A maximum zone-centre phonon frequency without LO shift of 207.8 cm⁻¹, to within 20.0 cm⁻¹, is the aim of a search among 10 crystals of space group Immm. Candidates are calculated one at a time with PET-OMat-S in UPET 0.3.1.

Earlier calculations give the following values of the bulk modulus for the candidates.

| candidate | bulk modulus (GPa) |
|---|---|
| Zn2Cu3 | 117.63 |
| Al6Co2Pt | 119.02 |
| Ti2CrN3 | 241.04 |
| TiTaSi2 | 157.67 |
| Ta6NbC7 | 314.05 |
| Si3SnO8 | 231.18 |
| Ni4IrSi10 | 158.23 |
| NiAg2 | 113.96 |
| Ni6Pd | 194.86 |
| Hf3VO8 | 207.44 |

It is known from earlier results for crystals of space group Immm that the maximum zone-centre phonon frequency without LO shift is mostly higher when the bulk modulus is higher. The search is directed accordingly.

As the first candidate, Ti2CrN3 is calculated, and its maximum zone-centre phonon frequency without LO shift comes out as 578.8 cm⁻¹. As the value is too high, TiTaSi2 is calculated next, its bulk modulus being lower at 157.67 GPa. The result is 382.7 cm⁻¹. Too high a value is obtained, so the search moves to a lower bulk modulus. For NiAg2, with 113.96 GPa, the result is 185.4 cm⁻¹. Linear estimation from the last two results gives a bulk modulus of about 118.92 GPa. The nearest remaining candidate, Al6Co2Pt (119.02 GPa), is calculated and gives 333.3 cm⁻¹. The value lies above the target. The next candidate, Zn2Cu3, has a lower bulk modulus (117.63 GPa) and yields 210.1 cm⁻¹. This crystal is therefore the one sought, and the search is ended.